We want to find the biaxial strain in the (001) plane at which Cs2SnPbCl6 (P4/mmm) has a strain normal to the plane of -0.8 %, to within 0.1 %. The calculations use PET-MAD-S 1.6+D3(BJ) in UPET. Calculations can be done at -2, -1, +1 and +2 % and at no other settings.

Our first calculation is at +1 %, and it gives -0.4 %.

The current value is too high. From physics, a crystal that is stretched in a plane usually gets thinner across it, so the search moves on to +2 %. The result is -0.7 %. That meets the target, so we stop after two runs.